Using rev-vdW-DF2 in VASP 6.6.1, we searched for the pressure that brings the lattice parameter c of I (I4/mmm) to 7.2787 Å, with a tolerance of 0.0400 Å. Only the settings 0, 2, 4 and 6 GPa were available for runs, and no values between them have been computed.

The first run, at 4 GPa, gave 6.5990 Å. The value obtained so far was too low, and since pressure usually shortens the lattice parameters, the search moved to 2 GPa, which gave 6.8530 Å. A straight line through the last two runs reaches the target at about −1.4 GPa. The nearest available setting is 0 GPa, and the run there gave 7.3021 Å. This lies within the tolerance, so the search ended here after three runs.